Let's search 15 crystals that contain zirconium for one whose mean nearest-neighbour distance comes to 2.794 Å, within 0.030 Å, calculating one candidate at a time with PET-OMat-S in UPET 0.3.1. Already known for each candidate is its mean atomic mass, shown below.

| candidate | structure | mean atomic mass (u) |
|---|---|---|
| Zr2FeRuSe2 | R3m | 82.9 |
| ZrVN2 | Pmm2 | 42.5 |
| Zr2HfTiO8 | I-4 | 44.7 |
| ZrSiO4 | I4_1/a | 30.6 |
| Zr4In2BO | P-3m1 | 77.7 |
| ZrTi2C3 | I4/mmm | 37.2 |
| YZrCu2Ru2 | P3m1 | 84.9 |
| ZrHfN2 | P4mm | 74.4 |
| ScZrPd4 | F-43m | 93.6 |
| ZrHf2TiC2N2 | P3m1 | 68.5 |
| ZrTa2N3 | P-3m1 | 82.5 |
| BaZrS3 | P3m1 | 64.9 |
| ZrTiSiGe | P2_1/m | 60.0 |
| ZrHf2MoO8 | Pmm2 | 56.0 |
| ZrHf2C3 | C2/m | 80.7 |

Here is what guides the choice: among crystals that contain zirconium, a higher mean atomic mass mostly goes with a larger mean nearest-neighbour distance, going by earlier results.

We start with ZrTiSiGe, whose mean nearest-neighbour distance comes out as 2.594 Å. Below the target. Next is ZrHfN2, whose mean atomic mass is higher at 74.4 u, giving 2.255 Å. That didn't go as expected. With ZrHfN2 we landed further from the target, so clearly the mean atomic mass isn't all that matters. Since the value is too low, ScZrPd4 is tried next because of its higher mean atomic mass of 93.6 u. Its result is 2.798 Å. The crystal ScZrPd4 meets the target with 2.798 Å, after three runs.